We look for the thickness of a film with (010) faces that brings the ionisation energy of LiC (Immm) to 6.167 eV, allowing a deviation of 0.006 eV. Each run uses PBEsol in Quantum ESPRESSO. We are restricted to runs at 4.8, 7.2, 9.6 and 12 Å.

At 9.6 Å, the first calculation gives 6.184 eV.

The first result exceeds the target. A second point is needed to see the direction, so we calculate at 4.8 Å and get 5.981 eV.

With the target somewhere between the results at 4.8 Å and 9.6 Å, the next setting is 7.2 Å, lying between them. This gives 6.169 eV.

No more runs are needed, since this result is within the tolerance of the target.